The aim is to find, among 10 films with (10-10) faces, a crystal with a maximum atomic spin moment of 1.769 μB, allowing 0.070 μB. Calculations with PBEsol in GPAW are done for one candidate after another. Structural relaxation had been carried out beforehand with PBE, and these structures were used without change. The density of states near the Fermi level of every candidate is already known from earlier calculations and is collected below.

| candidate | crystal structure | film | DOS within 0.2 eV of the Fermi level (states/eV per atom) |
|---|---|---|---|
| FePt(10-10) | R-3m | 6.3 Å | 1.001 |
| Nb3Mn3Bi2As4(10-10) | – | 9 Å, Bi at the surface | 0.776 |
| MnSb(10-10) | NiAs type | 10.6 Å | 0.558 |
| Mn3Bi2As(10-10) | – | 11 Å, As at the surface | 0.478 |
| MnBi(10-10) | NiAs type | 14.9 Å | 0.487 |
| Nb3Mn3As4P2(10-10) | – | 9 Å, P at the surface | 0.752 |
| Co(10-10) | hcp | 8.6 Å | 0.998 |
| Co4Rh(10-10) | – | 11 Å, Rh at the surface | 1.022 |
| Nb3Mn3Sn2As4(10-10) | – | 9 Å, Sn at the surface | 0.858 |
| Ta4V2C3(10-10) | – | 8 Å, V at the surface | 0.724 |

Among films with (10-10) faces, a higher density of states near the Fermi level has mostly gone together with a smaller maximum atomic spin moment in earlier results, and the search makes use of this. We begin with Nb3Mn3Sn2As4(10-10), for which the calculation gives 3.230 μB. Since the value is too high, we move to a crystal with a higher density of states near the Fermi level, namely Co4Rh(10-10) at 1.022 states/eV per atom. Its result is 1.778 μB. That crystal meets the target within the tolerance, so the search concludes here, having taken two runs.